To find the pressure at which KLaHf2O6 (P4/mmm) has a maximum zone-centre phonon frequency without LO shift of 801.16 cm⁻¹ (within 2.00 cm⁻¹), I ran PBEsol+D3(BJ)-ATM calculations in the unnamed code. Calculations can only be done at 0, 1.5, 3 and 6 GPa.

The first run is at 6 GPa and gives 829.26 cm⁻¹. The opening run was at the limit of the settings and gave too high a value. All other settings are therefore on the same side, and 3 GPa came next. It returned 810.78 cm⁻¹. From the last two runs, a linear estimate lands at about 1.4 GPa. At 1.5 GPa, the closest setting available, the result is 801.24 cm⁻¹. This is close enough to 801.16 cm⁻¹, and the search ends after three runs.